Which of 8 films that contain germanium has an electron affinity of 3.129 eV, within 0.050 eV? To answer this, the electron affinity was calculated for one candidate at a time with TPSS in VASP 6.6.1. The geometries used here come from an earlier relaxation with PBE. Earlier calculations provide the band gap of each candidate, as given in the table below.

| candidate | crystal structure | film | band gap (eV) |
|---|---|---|---|
| HfGeN2O(010) | Cc | 12.5 Å | 1.97 |
| HgGeAsN(11-20) | P3m1 | 7.7 Å | 1.00 |
| Si3Ge(010) | P2_1/m | 7.8 Å, H-capped | 1.76 |
| In2Ge2O7(110) | C2/m | 16.0 Å | 1.63 |
| SiGe2(100) | Pmn2_1 | 4.0 Å, H-capped | 2.21 |
| SiGe(11-20) | P3m1 | 7.9 Å, H-capped | 1.27 |
| Ge2SnTe3(010) | Cm | 8.6 Å | 0.72 |
| Ge2BiSbTe5(010) | Cm | 12.3 Å | 0.75 |

Among films that contain germanium, a larger band gap has mostly gone with a smaller electron affinity in earlier results, and the choice of candidates follows this trend.

Calculation starts with HfGeN2O(010), which gives 2.550 eV. Since the value falls short, a candidate with a smaller band gap comes next. That is Si3Ge(010) (1.76 eV), which gives 3.150 eV. This matches 3.129 eV within the tolerance, and the search ends with this crystal.